Question: which of the 14 crystals of space group P-6m2 has an effective hole mass of 0.303 mₑ, within 0.050 mₑ? I calculate the effective hole mass with PBE in Quantum ESPRESSO, one candidate at a time. Table of band gap for the candidates, taken from earlier calculations:

```
candidate	band gap (eV)
Lu2GaInO6	2.2
Y2ScAlO6	3.1
Y2BeAs2Te	0.9
Y2MgTe4	1.0
KMg4AsO3	1.3
Sc2BeP2S	0.4
KPbCO3F	3.2
KPb2PCl2	0.4
YAlN2	0.3
LiInO2	0.5
Y2Te2S	0.8
InAlN2	0.7
ScAlGa2O6	2.4
Sc2GaInO6	2.3
```

Among crystals of space group P-6m2, a larger band gap has mostly gone with a larger effective hole mass in earlier results, so I let the band gap guide my choice.

The first crystal I calculate is Y2Te2S, with an effective hole mass of 0.243 mₑ. Too low. I switch to a larger band gap, choosing Y2BeAs2Te at 0.9 eV: 0.304 mₑ. This crystal meets the target of 0.303 mₑ, and the search is over.